This search asks which strain along [110] under uniaxial stress gives Ge (diamond) a mean nearest-neighbour distance of 2.4480 Å, with a tolerance of 0.0005 Å. The answer comes from a series of calculations with PBEsol in VASP. Only -1, 0, +1 and +2 % are available as settings for the runs, and any answer must be chosen from among them.

Our first calculation, at 0 %, yields 2.4563 Å. Because the current value is too high, we need to push it the other way. Here a basic physical fact helps: stretching a crystal usually moves its atoms apart. Following it, we choose −1 % and obtain 2.4479 Å. That result is close enough to the target, 2.4480 Å, and the search ends after two runs. For a more precise answer, interpolation between the runs puts exactly 2.4480 Å at about −0.99 %.